Using r2SCAN in VASP 6.6.1, the minimum optical phonon frequency was calculated for one candidate at a time, to find which of 11 crystals of two elements reaches 186.4 cm⁻¹, within 10.0 cm⁻¹. For reference, here is the bulk modulus of every candidate, taken from previous calculations.

```
candidate         bulk modulus (GPa)
VGa (P4/mmm)                     163
ReO3 (ReO3 type)                 259
InAu2 (I4/mmm)                   100
TaAl3 (I4/mmm)                   144
TaB2 (P6/mmm)                    316
GaSb (R-3m)                       51
MgTe (NiAs type)                  51
Au2Sn (I4/mmm)                    96
AlW (Cmmm)                       211
In2Ru (Fddd)                     130
ScN (P6_3/mmc)                   171
```

Earlier results for crystals of two elements show that those with a higher bulk modulus mostly have a higher minimum optical phonon frequency. This guides the choice of the next candidate. The search begins with TaAl3, which gives 164.3 cm⁻¹. Since the value is too low, the next candidate should have a higher bulk modulus. That is VGa, at 163 GPa, and it yields 180.9 cm⁻¹. That settles it. This crystal is the one looked for, after two runs in total.